GePbAs2 (R3m): finding the biaxial strain in the (0001) plane that gives a chosen strain normal to the plane

For GePbAs2 (R3m), the strain normal to the plane depends on the biaxial strain in the (0001) plane. Runs with SevenNet-l3i5+D3(BJ) in SevenNet are used to find where it equals −0.6 %, within 0.1 %. The available runs are limited to -1.6, -0.8, +0.8 and +1.6 %.

A first calculation at −0.8 % gives 0.6 %. The value so far is too high. It is known that a crystal that is stretched in a plane usually gets thinner across it. The next setting is therefore +0.8 %, on the side this points to. It gives −0.6 %. This value is close enough to the target of −0.6 %. No further run is needed.